## Screening of films with (11-20) faces by surface energy

The aim is to identify which of 11 films with (11-20) faces has a surface energy of 0.974 J/m² within 0.100 J/m². Candidates are calculated one after another with PBE in the unnamed code.

The mean nearest-neighbour distance of each candidate, known from earlier calculations, is listed below.

```
candidate           crystal structure    film  mean nearest-neighbour distance (Å)
GeSn4C3(11-20)                    R3m   3.8 Å                                 2.16
MgZn2Te3(11-20)                  P3m1   4.4 Å                                 2.62
CuBi(11-20)                 NiAs type   4.4 Å                                 2.61
MgGeN2(11-20)                    P3m1   4.9 Å                                 1.86
BaCaGa4P4(11-20)                P-3m1   5.9 Å                                 2.48
TiNb3C2N2(11-20)                P-6m2   4.6 Å                                 2.02
Ti3WC4(11-20)                    R-3m   6.1 Å                                 2.04
ZnCdTeSe(11-20)                   R3m  19.7 Å                                 2.56
CuAu(11-20)                   WC type   8.6 Å                                 2.58
LuGaO3(11-20)                     R3c   8.1 Å                                 1.94
CsKPtBr3Cl3(11-20)                R3m  15.0 Å                                 2.65
```

Among films with (11-20) faces, earlier results show that the surface energy is mostly lower where the mean nearest-neighbour distance is larger. The candidates are chosen with this in mind.

1. For TiNb3C2N2(11-20), the first candidate, the calculated surface energy is 2.816 J/m².
2. This result is above the target, so a crystal with a larger mean nearest-neighbour distance is taken next: CuAu(11-20), whose mean nearest-neighbour distance is 2.58 Å. It gives 0.965 J/m².

This is within the tolerance around the target of 0.974 J/m², so this crystal is the one sought. The search is ended after two runs.